## Which biaxial strain in the (001) plane brings the mean nearest-neighbour distance of NaZnSb (P4/nmm) to a set value?

At which biaxial strain in the (001) plane does the mean nearest-neighbour distance of NaZnSb (P4/nmm) reach 2.9025 Å, within 0.0010 Å? You answer this with PBEsol calculations in the unnamed plane-wave code. For this task, you pick your runs from -2, -1, 0, +1 and +2 % and from nothing else.

You start at -2 % and obtain 2.8793 Å. So far the result is too low. We know that stretching a crystal usually moves its atoms apart. This tells us which side to search, and the next run uses -1 %, which gives 2.8936 Å. The last two runs, joined by a straight line, suggest about -0.4 %. The closest available choice is 0 %, and it yields 2.9028 Å. This lies within the tolerance, so the search stops.